Using PET-MAD-S 1.6 in UPET, we look for the biaxial strain in the (001) plane at which the in-plane stress of HfO2 (Pca2_1) equals -8.379 GPa to within 1.000 GPa. Keep in mind that calculations are available only at -2, -1, +1 and +2 %, so the answer has to be one of these settings.

The calculation at +2 % comes out at 8.349 GPa.

So far the result is too high. Recall that more stretching needs more tensile stress. Following that, we try -1 % next and obtain -5.000 GPa.

From the last two runs, a linear estimate gives roughly -1.8 %. The closest available choice is -2 %, where we find -10.377 GPa.

The search ends without a match. The neighbouring settings -2 % and -1 % give results on either side of -8.379 GPa, and both fall outside the tolerance. Of the two, -2 % comes closest, at -10.377 GPa. Interpolating linearly between them puts the target at about -1.6 %.